# Which biaxial strain in the (10-10) plane gives Al4C3 (R-3m) the volume per atom I wanted

The question is at which biaxial strain in the (10-10) plane the volume per atom of Al4C3 (R-3m) reaches 11.30 Å³, within 0.03 Å³. I answered it with PBEsol calculations in VASP. My runs are limited to -3, -2, -1 and 0 %, with nothing in between.

First I tried 0 %. That gives 11.49 Å³. The result so far is too high, and stretching a crystal usually gives it more volume. That points to -2 %, and the run there gave 11.15 Å³. From a linear estimate on the last two runs, the target should be at about -1.1 %. I went with -1 %, the nearest option, and it gives 11.32 Å³. That meets the target within the tolerance, after three runs.